## A search among crystals of space group R3m that contain nitrogen for a given density: progress report

Which of the 9 crystals of space group R3m that contain nitrogen reaches a density of 10.484 g/cm³, within 0.200 g/cm³? We answer this by calculating candidates one at a time with PET-OMat-S in UPET. Below is the mean atomic mass of each candidate, which is available before any of the new calculations.

| candidate | mean atomic mass (u) |
|---|---|
| HfTa2Nb2N5 | 79.6 |
| TiNbCN | 41.7 |
| HfMoCN | 75.1 |
| ZrTaCN | 74.5 |
| GaIn3BN5 | 49.5 |
| ZnSiN2 | 30.4 |
| AlIn3N4 | 53.4 |
| TiWCN | 64.4 |
| Ga4As2PN | 59.2 |

For crystals of space group R3m that contain nitrogen, previous results suggest that the mean atomic mass and the density tend to rise together: a higher mean atomic mass mostly means a higher density. The search makes use of this.

The search begins with GaIn3BN5, with a density of 6.218 g/cm³.

The result is below the target, which points to a crystal with a higher mean atomic mass. Next is ZrTaCN (74.5 u), giving 10.534 g/cm³.

With this value inside the tolerance, the search is complete and this crystal is the answer.